Calculations with PBEsol in Quantum ESPRESSO 7.5 are used to find which of 8 crystals that contain niobium has an effective electron mass of 2.7 mₑ. Candidates are taken one by one, and a deviation of up to 0.1 mₑ is accepted. Previous calculations provide the minimum direct gap for all candidates:

| candidate | structure | minimum direct gap (eV) |
|---|---|---|
| Na2TaNbO6 | P4/m | 2.290 |
| ScNbSi2O8 | I-4m2 | 3.163 |
| TaNbO5 | Cmcm | 1.299 |
| NaNbS3 | R3c | 0.807 |
| Nb2GeO6 | R3 | 2.067 |
| NaNbN2 | R-3m | 1.325 |
| Nb2PbO6 | R3 | 2.755 |
| Nb2SnO6 | R3 | 2.207 |

Previous results for crystals that contain niobium suggest a link: a larger minimum direct gap mostly comes with a larger effective electron mass. The choice of candidates follows this.

1. The first calculation, for Nb2PbO6, gives 3.9 mₑ.
2. That is too high, so the next candidate has a smaller minimum direct gap: Nb2SnO6, with 2.207 eV. It gives 4.6 mₑ.
3. The result for Nb2SnO6 moved away from the target, against the rule of thumb. So the minimum direct gap is not all that counts. The search goes on. Since the value is too high, NaNbN2 is chosen next for its smaller minimum direct gap, 1.325 eV. It gives 0.6 mₑ.
4. The last two results, on a straight line, point to a minimum direct gap of about 1.788 eV. Among those left, Nb2GeO6 is closest with 2.067 eV. Its result is 2.8 mₑ.

The result meets the target value 2.7 mₑ. This crystal is the one sought, found after four runs.